I search for the share of P replaced by As that gives SiP2O7 (P2_1/c) a band gap of 4.03 eV, within 0.20 eV. The runs use r2SCAN in GPAW 26.7.0. These values use structures that I first relax with PBEsol. The available runs cover 0, 25, 50, 75 and 100 %, with nothing in between.

The first result, at 75 %, is 3.48 eV. Too low so far, and one point does not show which way to move. A second run at 25 % gives 4.61 eV. The linear estimate from the last two runs puts the target at about 51 %. At 50 %, the closest setting I can use, the value is 3.97 eV. That is within the tolerance, and the search stops here.